# Si2N2O (Cmc2_1): finding the share of Si replaced by Ge that gives the wanted lattice parameter c

The lattice parameter c of Si2N2O (Cmc2_1) should come to 4.9254 Å (tolerance 0.0100 Å). The share of Si replaced by Ge is varied, and each setting is calculated with LDA in CP2K 2026.2. Calculations are limited to 0, 25, 50, 75 and 100 %.

Beginning with 0 %, the value comes out at 4.8180 Å. With the first run at the end of the range and the result too low, the search can only go one way. 25 % comes next and gives 4.8732 Å. A straight line through the last two runs reaches the target at about 49 %. The nearest available setting is 50 %, which gives 4.9288 Å. Done after three runs. The setting 50 % gives 4.9288 Å.